The aim is to find the biaxial strain in the (0001) plane at which the density of Mg4TeSeS2 (P3m1) reaches 2.932 g/cm³, within 0.005 g/cm³. Calculations with PBEsol in VASP answer this. Runs were possible only at the settings -2, -1, 0, +1 and +2 %.

The first run, at -1 %, gives 2.984 g/cm³. The result so far is too high. It is known that stretching a crystal usually lowers its density. The next run therefore uses 0 %. It gives 2.955 g/cm³. A linear estimate from the last two points puts the target near +0.8 %. We run at +1 %, the closest setting available. The result is 2.931 g/cm³. This is close enough to the target value of 2.932 g/cm³. The search therefore ends.